The task is to find the share of Br replaced by I at which AgBr (rock salt) has a lattice parameter a of 5.686 Å. A result within 0.020 Å counts. We use PBEsol in ABINIT. The answer must come from the settings we can actually run. Those are 0, 25, 50, 75 and 100 %, and only those.

Run one, at 25 %, gives 5.767 Å.

Too high. We need a second point to see which way the value moves. At 0 % it is 5.676 Å.

This is within the tolerance, and the search ends. In total we made two runs.